Search over strain along [1-100] under uniaxial stress for a target transverse strain of La2O3 (P-3m1)

It is to be determined at which strain along [1-100] under uniaxial stress the transverse strain of La2O3 (P-3m1) is 0.918 %, with a tolerance of 0.090 %. PBE calculations in the unnamed plane-wave code are used for this. Calculations can be carried out only at the following settings: -2, -1, +1 and +2 %.

A first run was made at +2 %, giving −0.799 %. Because a crystal that is stretched in one direction usually shrinks across it, a value that is too low indicates on which side the next setting should lie. The run is therefore made with −1 %. It gives 0.455 %. A straight line through the last two runs reaches the target at about −2.1 %. The nearest available setting, −2 %, was run next and gave 0.934 %. The value is accepted, since it falls within the tolerance of the target. The search ends after three runs.